This entry seeks the biaxial strain in the (110) plane at which Ta (bcc) has a density of states near the Fermi level of 1.398 states/eV per atom. A deviation of 0.010 states/eV per atom is accepted. The runs use TPSS in VASP 6.6.1. Only the settings 0, +1.5, +3 and +4.5 % are available for runs.

A first calculation at 0 % yields 1.337 states/eV per atom. The first setting tried was the outermost one available. The value it produced was too low. Only one direction is left open. The next run uses +1.5 % and returns 1.369 states/eV per atom. A straight line through the two latest points reaches the target at roughly +2.9 %. The setting +3 % comes closest. The run there gives 1.423 states/eV per atom. No available setting meets the target of 1.398 states/eV per atom. The two neighbouring settings +1.5 % and +3 % bracket it. Both results fall outside the tolerance. The nearest is +3 %, which gives 1.423 states/eV per atom. Linear interpolation puts the target near +2.3 %.